**Finding the pressure that gives FeF2 (rutile) a target minimum direct gap**

This section searches for the pressure at which FeF2 (rutile) has a minimum direct gap of 4.738 eV, within 0.010 eV. The runs use PBE0 in the unnamed code. For the crystal structures, a prior relaxation with PBE was used. Results are available for 0, 5, 10 and 15 GPa, and nowhere in between.

The search opens with a run at 0 GPa, which gives 4.554 eV. A first run at the edge of the range gave a value that was too low. Because settings remain on one side only, 5 GPa is tried next. It gives 4.647 eV. A linear estimate from the previous two runs gives about 9.9 GPa. Next comes 10 GPa, the nearest available setting, with 4.739 eV. That result is close enough to 4.738 eV, and the search stops after three runs.